We want to find the pressure at which the density of CoAgSi2 (Pmn2_1) reaches 6.82 g/cm³, within 0.01 g/cm³. To answer this, we run calculations with PBEsol in VASP 6.6.1. We can only run the calculations at 0, 1.5, 3 and 6 GPa.

The first run, at 0 GPa, gives 6.74 g/cm³.
The current value is too low, and pressure raises the density. The next setting is therefore 3 GPa. It returns 6.88 g/cm³.
We fit a straight line to the last two runs and find the target at roughly 1.7 GPa. Running at 1.5 GPa, the nearest available setting, gives 6.82 g/cm³.
Since the value is within the tolerance, the search ends.